**Finding the thickness of a film with (110) faces that gives MgO (rock salt) a chosen band gap**

This record follows a search for the thickness of a film with (110) faces that brings the band gap of MgO (rock salt) to 2.033 eV, within 0.008 eV. All runs used PBE in Quantum ESPRESSO. Results can be looked up for the settings 6, 9, 12 and 15 Å, but not for any intermediate setting.

Starting at 6 Å, we obtain 1.962 eV. The first run was made at an extreme setting, and the result was below the target. Only one side of the range is left to try. With 12 Å the value is 2.091 eV. The target lies between the results at 6 Å and 12 Å, so the next run is at 9 Å, between the two. It gives 2.031 eV. This is within the tolerance, so the search stops here.

Here are all the runs from this section, in the order they were made.

```
thickness (Å)  band gap (eV)
6                      1.962
12                     2.091
9                      2.031
```